We looked for the biaxial strain in the (0001) plane that brings the volume per atom of AlGaAsN (P3m1) to 15.713 Å³, with a tolerance of 0.040 Å³, using PET-MAD-S 1.6 in UPET. Only the settings -1.6, -0.8, 0, +0.8 and +1.6 % were possible for the runs.

The run at 0 % comes out at 16.062 Å³. So far the value is too high. We know that stretching a crystal usually gives it more volume, so the next step was -1.6 %, which gave 15.712 Å³. We stopped here, since this result is within the tolerance. In total the search took two runs. If we interpolate between our runs, the value would be exactly 15.713 Å³ at roughly -1.595 %.